The aim is to find the biaxial strain in the (001) plane for which NbO2 (I4_1/amd) has a mean nearest-neighbour distance of 2.006 Å, with a tolerance of 0.002 Å. Each run is a calculation with r2SCAN in the unnamed code. Results can be looked up for the settings -1.5, -1, -0.5 and 0 %, but not for any intermediate setting.

The search begins with a run at -1 %. The result is 1.987 Å. Given that the value is too low and that stretching a crystal usually moves its atoms apart, the appropriate next setting is 0 %. It yields 2.007 Å. This meets the target within the tolerance. In total the search took two runs. An interpolation between the runs suggests that exactly 2.006 Å corresponds to about -0.050 %.